## A crystal with a chosen substitution energy among gallium-doped crystals

Target: a substitution energy of −0.229 eV, within 0.030 eV. The candidates are 10 gallium-doped crystals. Their substitution energy is calculated one by one with SevenNet-l3i5 in SevenNet. Earlier calculations supply the change in volume per atom. The table gives it for every candidate.

```
candidate    crystal structure                                                                defect  change in volume (%)
Sr2SnS4                   Ama2                                            Ga-doped, cell of 28 atoms                 −1.46
AlCu                      C2/m                                            Ga-doped, cell of 30 atoms                  0.18
Zn3CdSeS3                  R3m                                            Ga-doped, cell of 32 atoms                 −1.27
AlInSbAs                   R3m                                            Ga-doped, cell of 28 atoms                 −0.16
Si3GeO8                     C2                                            Ga-doped, cell of 24 atoms                  5.39
Si7Ge5                    P3m1                                            Ga-doped, cell of 36 atoms                  0.70
SiGe2                     P3m1  Ga-doped, +4.5% biaxial strain in the (0001) plane, cell of 24 atoms                  0.30
Zr2Au                   I4/mmm                                            Ga-doped, cell of 27 atoms                 −0.37
Mg2GeSnO6                   R3                                            Ga-doped, cell of 40 atoms                  0.77
Sc3Ta3Al2N2               Amm2                                            Ga-doped, cell of 30 atoms                 −0.48
```

The candidates are gallium-doped crystals. For such gallium-doped crystals, earlier results link a larger change in volume per atom with a higher substitution energy in most cases. The choice relies on this link.

The search starts with Ga-doped AlInSbAs. The result is 0.131 eV. That is too high. The next candidate has a smaller change in volume per atom. It is Ga-doped Sc3Ta3Al2N2, with a change in volume per atom of −0.48 %. It gives −0.351 eV. The value falls short. A larger change in volume per atom should help. Ga-doped Zr2Au has −0.37 % and gives 0.068 eV. In total, three runs were made. None produced the wanted crystal. Judging by the results and the guiding rule, the change in volume per atom sought lies between −0.48 % and −0.37 %. No remaining candidate has a change in volume per atom in that span. The closest value, −0.351 eV, belongs to Ga-doped Sc3Ta3Al2N2.